From 13 films that contain indium, a crystal with a surface energy of 0.35 J/m², within 0.06 J/m², is to be found. Candidates are calculated singly with PBE in VASP 6.6.1. The table below lists the mean nearest-neighbour distance of every candidate, as obtained in earlier calculations.

```
candidate,crystal structure,film,mean nearest-neighbour distance (Å)
LaInO3(001),Pnma,8.7 Å,2.20
In2SbP(11-20),R-3m,6.0 Å,2.75
TaInS2O2(100),Cmmm,6.8 Å,2.08
In5Sb2As2P(11-20),R3m,4.5 Å,2.66
In2Sb2Te5Se(010),Cm,8.5 Å,2.77
InAu2SnSb2(11-20),R3m,9.7 Å,2.81
Zr2InNi2(100),P4/mbm,3.6 Å,2.56
InP(10-10),wurtzite,14.6 Å,2.55
YSc2In2N5(100),C2/m,4.7 Å,2.16
ScInN2(10-10),R-3m,3.8 Å,2.14
Sc4InN5(110),I4/mmm,6.8 Å,2.21
Ga2InN3(100),Cmc2_1,5.0 Å,1.92
GaInSbP(11-20),R3m,4.3 Å,2.48
```

In choosing among the candidates, use is made of the observation that, for films that contain indium, a larger mean nearest-neighbour distance mostly goes with a lower surface energy.

1. TaInS2O2(100) is calculated first, giving 0.59 J/m².
2. The result is too high. Sc4InN5(110), whose mean nearest-neighbour distance is larger at 2.21 Å, follows and gives 1.05 J/m².
3. The result for Sc4InN5(110) moved away from the target, against the rule of thumb, so the mean nearest-neighbour distance is not all that counts. The search is continued. Since the value is too high, InP(10-10) is calculated next for its larger mean nearest-neighbour distance of 2.55 Å. The result is 0.51 J/m².
4. A straight line through the last two results puts the target at a mean nearest-neighbour distance of about 2.65 Å. In5Sb2As2P(11-20) comes nearest among those left (2.66 Å) and gives 0.31 J/m².

With four runs made in total, this crystal is identified as the one sought.